Finding a suitable density of states near the Fermi level among crystals of space group I4_1/amd

We ask which of 9 crystals of space group I4_1/amd has a density of states near the Fermi level of 0.247 states/eV per atom, within 0.007 states/eV per atom. The density of states near the Fermi level is calculated with HSE06 in the unnamed code, one candidate at a time. Earlier calculations give the mean nearest-neighbour distance of each candidate, as listed in the following table.

```
candidate	mean nearest-neighbour distance (Å)
Sn	3.041
MoB	2.082
LaGe2	2.783
WB	2.099
Ti2N	2.029
LaSi2	2.590
NbO2	1.997
LaGa2	2.778
HfCuN2	2.130
```

Among crystals of space group I4_1/amd, a larger mean nearest-neighbour distance has mostly gone together with a higher density of states near the Fermi level in earlier results, and the search makes use of this.

For Sn, the first candidate, the calculated density of states near the Fermi level is 0.414 states/eV per atom. This is too high, so a crystal with a smaller mean nearest-neighbour distance is chosen next: LaSi2, with a mean nearest-neighbour distance of 2.590 Å. It gives 0.333 states/eV per atom. The last two results, joined by a straight line, point to a mean nearest-neighbour distance of about 2.111 Å. We take WB, whose mean nearest-neighbour distance of 2.099 Å is closest, and obtain 0.243 states/eV per atom. This crystal is therefore the one being looked for, and the search stops.